### Tuning the density of LiCl (rock salt) by varying the share of Cl replaced by Br

The task is to find the share of Cl replaced by Br that gives LiCl (rock salt) a density of 2.5 g/cm³ within 0.1 g/cm³. Each run is a PBE calculation in Quantum ESPRESSO 7.5. We can run the calculations at 0, 25, 50, 75 and 100 % and at no other setting.

I started at 50 %, which gives 2.8 g/cm³.

The result lies above the target, so a second point is needed to find the direction. At 25 % the value is 2.5 g/cm³. That is within the tolerance, so the search stops here.